The target is a density of 8.729 g/cm³ ± 0.010 g/cm³ for FeCo2SnC (P4/mmm). The biaxial strain in the (001) plane is varied, and each setting is evaluated with PBE in Quantum ESPRESSO. Only the settings -0.75, 0, +0.75 and +1.5 % can be used for the runs.

The search was started at -0.75 %, where a value of 8.889 g/cm³ was obtained.

As the result is too high and stretching a crystal usually lowers its density, the search was moved accordingly. With +0.75 %, 8.722 g/cm³ was obtained. With this result inside the tolerance, the search was concluded after two runs.